Calculations with CHGNet 0.3.0 in the chgnet package were used to find the pressure that brings the lattice parameter c of TaAlGe2O6 (P4/mmm) to 7.659 Å within 0.010 Å. Calculations are available only at 0, 5, 10 and 20 GPa.

A first run was made at 0 GPa. It gives 7.731 Å. It is known that pressure usually shortens the lattice parameters. As the value so far is too high, the next run used 10 GPa and yielded 7.589 Å. A straight line through the last two runs reaches the target at about 5.1 GPa. The nearest available setting is 5 GPa, which gives 7.656 Å. 5 GPa yields 7.656 Å and thus satisfies the target of 7.659 Å. The search comprised three runs.